Among 8 crystals of space group R3m, we want one with a maximum zone-centre phonon frequency without LO shift of 202.03 cm⁻¹, accepting a deviation of up to 9.00 cm⁻¹. The candidates are run one by one with PBE+D3(BJ) in VASP 6.6.1.

We start from the volume per atom of each candidate, which earlier calculations provide:

```json
[
  {"candidate": "GaTe", "volume per atom (Å³)": 29.8},
  {"candidate": "GaS", "volume per atom (Å³)": 21.4},
  {"candidate": "Mg2SbBr", "volume per atom (Å³)": 31.5},
  {"candidate": "In2TeSe", "volume per atom (Å³)": 32.1},
  {"candidate": "BiSb3Te4S2", "volume per atom (Å³)": 29.1},
  {"candidate": "Zn2NCl", "volume per atom (Å³)": 16.6},
  {"candidate": "GaSe", "volume per atom (Å³)": 24.4},
  {"candidate": "PtSO", "volume per atom (Å³)": 16.8}
]
```

Among crystals of space group R3m, a larger volume per atom has mostly gone together with a lower maximum zone-centre phonon frequency without LO shift in earlier results. That trend helps decide which candidate to try next.

The search begins with Zn2NCl, with a maximum zone-centre phonon frequency without LO shift of 584.02 cm⁻¹.

The result is above the target, which points to a crystal with a larger volume per atom. Next is In2TeSe (32.1 Å³), giving 207.89 cm⁻¹.

This crystal is the one we were looking for, so the search stops here.